For MgZnSe2 (Cm) I look for the biaxial strain in the (100) plane that brings the mean nearest-neighbour distance to 2.4973 Å within 0.0010 Å. The runs are PET-MAD-S 1.6 calculations done in UPET. Calculations can be done at -1.6, -0.8, 0, +0.8 and +1.6 % and at no other settings.

A first calculation at 0 % yields 2.4865 Å. With the value too low at this point, I use the fact that stretching a crystal usually moves its atoms apart. Accordingly I run +0.8 % next, which gives 2.4930 Å.

From the last two runs, a straight line points to about +1.33 %. At +1.6 %, the nearest available setting, the result is 2.4977 Å. This is within the tolerance, so I stop here.